# Finding the share of In replaced by Al that gives In5Sb2As3 (Cm) a chosen volume per atom

Our task concerns In5Sb2As3 (Cm). We look for the share of In replaced by Al at which its volume per atom is 29.83 Å³, within 0.30 Å³. The calculations use PET-MAD-S 1.6 and run in UPET. Keep in mind that only a few settings are available. They are 0, 20, 60, 80 and 100 %.

We begin at 60 %. The first run gives 27.63 Å³. The value falls short of the target. To learn which way to go, we need another point. At 80 % we obtain 26.54 Å³. Draw a straight line through the last two runs. It reaches the target at about 20 %. The nearest available setting is 20 %, which gives 29.63 Å³. We have hit the target within the tolerance. The search is over.